For Hf5SiN8 (R-3m), we look for the pressure at which the density comes to 10.268 g/cm³ within 0.030 g/cm³. All runs use PBEsol and are done in VASP. Runs can be done at 0, 5, 10 and 15 GPa, but not at any setting in between or beyond.

We start at 0 GPa and get 10.037 g/cm³.

Physics helps here: pressure raises the density. As the current value is too low, we move to 5 GPa. The result is 10.251 g/cm³.

This result is close enough, so no further runs are needed.